# Tuning the minimum direct gap of Sc2AlInO6 (R3) by pressure

Task: find the pressure at which the minimum direct gap of Sc2AlInO6 (R3) reaches 4.828 eV, within 0.010 eV. Calculations with r2SCAN in the unnamed plane-wave code answer this. At 0, 2, 4 and 6 GPa a run is possible, and at no other setting.

Starting at 0 GPa yields 4.587 eV. Already at an end of the range, the first run gave a value that is too low. That leaves settings on one side only. Next is 4 GPa, which gives 4.751 eV. The last two results, joined by a straight line, point to about 5.9 GPa. At 6 GPa, the closest setting, the value is 4.826 eV. With 4.826 eV, the run at 6 GPa meets the target. This took three runs in all.